We look for the biaxial strain in the (100) plane that brings the density of WMoO6 (P4cc) to 5.85 g/cm³ (tolerance 0.01 g/cm³), calculating with r2SCAN in the unnamed plane-wave code. Only a fixed set of settings can be run here: -1.5, -1, -0.5 and 0 %.

The search begins at -0.5 %, with a result of 5.80 g/cm³. The value so far is too low. Since stretching a crystal usually lowers its density, the next setting to try is -1.5 %. It gives 5.90 g/cm³. A straight line through the last two runs reaches the target at about -1.00 %. The nearest available setting is -1 %, which gives 5.85 g/cm³. Good enough. The search is finished.